Here the biaxial strain in the (10-10) plane serves as the setting to be tuned. The goal is a volume per atom of 13.09 Å³ for Y3ScO6 (R3), within 0.01 Å³, as calculated with LDA in SIESTA 5.4.2. The available runs cover the settings -0.5, 0, +0.5 and +1 %. No other setting can be run.

The search begins at +1 %, which gives 13.31 Å³. The last result was too high. The correction follows from the fact that stretching a crystal usually gives it more volume. The next run was made at +0.5 %. This gave 13.23 Å³. A linear estimate puts the target at roughly -0.38 %. The nearest setting, -0.5 %, gives 13.09 Å³. This value is within the tolerance. The search ends after three runs.